**A wanted volume per atom for Zn4Cu4AsP3 (P-43m), reached by changing the biaxial strain in the (001) plane**

This search looks for the biaxial strain in the (001) plane that gives Zn4Cu4AsP3 (P-43m) a volume per atom of 14.78 Å³, within 0.02 Å³. All runs use PET-OMAD-S in UPET. Calculations can be done for -3, -1.5, 0 and +1.5 % and for no other settings.

Run 1, at 0 %: 15.03 Å³. The result is too high. From physics, stretching a crystal usually gives it more volume. That points to -3 % as the next setting. -3 % gives 14.78 Å³. This lies within the tolerance. The search ends.